The uniaxial stress of IrWO6 (P4/mmm) should come to 11.9 GPa, within 1.0 GPa. Calculations in VASP 6.6.1 with PBEsol show at which strain along [001] under uniaxial stress this happens. Runs are possible only at -2.4, -1.2, +1.2 and +2.4 %.

A run at -1.2 % opens the search with -7.6 GPa. The value so far is too low. Since more stretching needs more tensile stress, the next run uses +1.2 %. It gives 6.7 GPa. A straight line through the last two results puts the target at roughly +2.1 %. At +2.4 %, the nearest setting available, the value is 12.5 GPa. The result is close enough to the target of 11.9 GPa. The search stops here.